This search looks for the biaxial strain in the (001) plane at which the band gap of TaTlO4 (Cmc2_1) comes to 0.702 eV, within 0.020 eV. Each run uses PBE in CP2K. Only the values -1.6, -0.8, 0, +0.8 and +1.6 % can be sampled in the calculations.

A first run at 0 % yields 0.785 eV. The result is above the target. A single run cannot show the direction, so the next run is at -1.6 %. It gives 0.962 eV. From a straight line through the last two points, the target lies at about +0.75 %. The run at +0.8 % gives 0.703 eV. This value is close enough to the target. The search is complete after three runs.

The runs are collected in the table that follows, in the order they were carried out.

```
strain (%)  band gap (eV)
0                   0.785
-1.6                0.962
0.8                 0.703
```